# Adjustment of pressure to set the volume per atom of B2TeS2 (I4_1md)

For B2TeS2 (I4_1md), the pressure is adjusted until the calculated volume per atom lies within 0.05 Å³ of 16.03 Å³. All runs use PET-OMat-S in UPET. Only the settings 0, 1.5, 3 and 4.5 GPa can be computed.

At 0 GPa the calculation yields 17.06 Å³. The setting 3 GPa is chosen next, since the value so far is too high and pressure lowers the volume per atom. The calculation at 3 GPa gives 16.36 Å³.

From the last two runs a linear estimate gives about 4.4 GPa, so the next run is at 4.5 GPa, the nearest setting to it. It returns 16.03 Å³. The result lies within the tolerance, so the search ends here.